**How I found the biaxial strain in the (100) plane for a chosen mean nearest-neighbour distance in Al3CoCu3 (Imm2)**

I searched for the biaxial strain in the (100) plane at which the mean nearest-neighbour distance of Al3CoCu3 (Imm2) comes to 2.476 Å, with a tolerance of 0.001 Å, running PBEsol in Quantum ESPRESSO. For this I'm restricted to runs at 0, +0.75, +1.5 and +2.25 %.

First I tried +2.25 %. That gives 2.501 Å. At this point the value is too high. Since stretching a crystal usually moves its atoms apart, I moved to +1.5 %, which gave 2.493 Å. Linearly, the last two runs point to about -0.09 %. I used 0 %, the nearest available setting, which comes out at 2.475 Å. That meets the target within the tolerance, after three runs.

If it helps, all the runs mentioned above are collected below, oldest first.

```
strain (%)	mean nearest-neighbour distance (Å)
2.25	2.501
1.5	2.493
0	2.475
```